The pressure is varied until the minimum direct gap of YSc2N3 (Immm) comes to 0.866 eV, within 0.005 eV. The runs use r2SCAN in VASP. The search is limited to the settings 0, 2, 4, 6 and 8 GPa, since runs are possible there and nowhere else.

A first run at 0 GPa gives 0.957 eV. The result of the first run, taken at an end of the available settings, is too high. This leaves the settings on one side only. With 4 GPa, the calculation gives 0.905 eV. The value moved toward the target without reaching it. The next run is further along, at 6 GPa, and gives 0.880 eV. Drawing a straight line through the last two results puts the target near 7.1 GPa. The next run is at 8 GPa, the nearest setting available, and gives 0.854 eV. The search ends without a match. Between 6 GPa and 8 GPa, two adjacent settings, the result passes 0.866 eV, yet neither lands within the tolerance. 8 GPa comes closest, giving 0.854 eV. Interpolating linearly between them gives a setting of about 7.1 GPa.